r2SCAN calculations with VASP locate the biaxial strain in the (001) plane giving ZrHf2TiO8 (P-42m) a strain normal to the plane of 0.8 % (tolerance 0.1 %). The accessible settings are restricted to -1, -0.5, +0.5 and +1 %.

We begin at +1 % and obtain -0.7 %. The result so far is too low. Given that a crystal that is stretched in a plane usually gets thinner across it, -0.5 % is run next and yields 0.4 %. A linear estimate from the last two runs points to about -1.05 %. We run the nearest setting, -1 %, and obtain 0.8 %. This meets the target of 0.8 % within tolerance, ending the search after three runs.